Which of 13 crystals that contain tin has a band gap of 0.80 eV, within 0.10 eV? The band gap is calculated with LAK in VASP, one candidate at a time. Values of mean nearest-neighbour distance from earlier calculations are available for all candidates and are shown in the following table.

| candidate | structure | mean nearest-neighbour distance (Å) |
|---|---|---|
| SiGeSn2O8 | Imm2 | 1.86 |
| BaSn2PbO6 | Fm-3m | 2.24 |
| SnPbBiSbCl2O4 | Amm2 | 2.40 |
| Cd2SnPbP4 | I-4 | 2.58 |
| Sn3N4 | Fd-3m | 2.13 |
| CsSnP | P6_3mc | 2.97 |
| GeSnSe4 | Cmmm | 2.60 |
| GeSn | wurtzite | 2.71 |
| Ba2ZrSnO6 | P4/mmm | 2.26 |
| In3Pd8Sn | P-6m2 | 2.75 |
| Si5Sn7 | P3m1 | 2.62 |
| GeSn | Fmmm | 2.76 |
| Rb2SnBr6 | Fm-3m | 2.89 |

Within crystals that contain tin, earlier results link a larger mean nearest-neighbour distance to a smaller band gap in most cases. Candidates are chosen with this in mind. For SiGeSn2O8, the first candidate, the band gap comes out at 2.71 eV. The result exceeds the target. Moving to a larger mean nearest-neighbour distance, we take Ba2ZrSnO6 (2.26 Å), which gives 4.05 eV. For Ba2ZrSnO6, the rule of thumb fails: the result moved away from the target. The mean nearest-neighbour distance alone does not settle the matter, so the search goes on. Since the value is above the target, the next candidate has a larger mean nearest-neighbour distance: CsSnP at 2.97 Å, giving 0.87 eV. This is the crystal the search was looking for.